This search goes through 13 crystals that contain phosphorus to find a formation energy of -0.923 eV/atom within 0.050 eV/atom. The calculations use AM05 in SIESTA 5.4.2, one candidate at a time.

Below, each candidate is listed with its known mean atomic mass.

| candidate | mean atomic mass (u) |
|---|---|
| GaRh5P (P4/mmm) | 87.89 |
| Ga3As2P (P3m1) | 65.00 |
| In5AsP4 (R3m) | 77.29 |
| Ga4AsP3 (Amm2) | 55.84 |
| Na2PNO6 (Pm) | 18.70 |
| YGaP2 (P-4m2) | 55.14 |
| CaCuP (P6_3/mmc) | 44.87 |
| TaPO (P2_1/c) | 75.97 |
| Ga5AsP4 (R3m) | 54.74 |
| NiPO3 (R3m) | 27.53 |
| Zn3AsP (Cmme) | 60.41 |
| Ga3In5P8 (C2) | 64.44 |
| Al5AsP4 (R3m) | 33.37 |

The choice of candidates is guided by earlier results for crystals that contain phosphorus. In these, the formation energy is mostly higher when the mean atomic mass is higher. The first calculation, for CaCuP, gives -0.866 eV/atom. Since the value is too high, Al5AsP4 is taken next for its lower mean atomic mass of 33.37 u. The result is -0.502 eV/atom. The value for Al5AsP4 went the wrong way. This shows that the mean atomic mass is not the only factor. Since the value is too high, Na2PNO6 is taken next for its lower mean atomic mass of 18.70 u. The result is -1.476 eV/atom. From a straight line through the last two results, the target lies at a mean atomic mass of about 27.03 u. The next candidate is NiPO3, with 27.53 u. Its result is -0.941 eV/atom. This value is within the tolerance. The search ends with this crystal, after four runs.